Our target is a volume per atom of 27.0 Å³ for SiGe3S8 (C2), within 0.2 Å³. We vary the share of Ge replaced by Sn and calculate each setting with PBE in GPAW 26.7.0. We restrict the search to 0, 33.3, 66.7 and 100 %, since these are the only settings at which a run is possible.

We begin at 0 %, which gives 24.7 Å³. Our first choice is the setting at one end of the range, and the result is too low. Only one side is left to search. We continue with 66.7 %, which gives 26.9 Å³. This is within the tolerance, so the search stops here.